Following the mean nearest-neighbour distance of NbVC (P3m1) as the share of Nb replaced by W changes, up to the target value

Here the task is to find which share of Nb replaced by W gives NbVC (P3m1) a mean nearest-neighbour distance of 2.055 Å, within 0.001 Å, and vdW-DF-cx calculations in VASP do the work. Now, runs can be done at 0, 33.3, 66.7 and 100 %, but not at any other setting.

First we try 100 %. That gives 2.052 Å. An extreme setting was tried first, and its value is too low. The search therefore moves to the remaining side, starting with 66.7 %, which yields 2.055 Å. That meets the target. At 66.7 % we have 2.055 Å, and it took two runs to get there.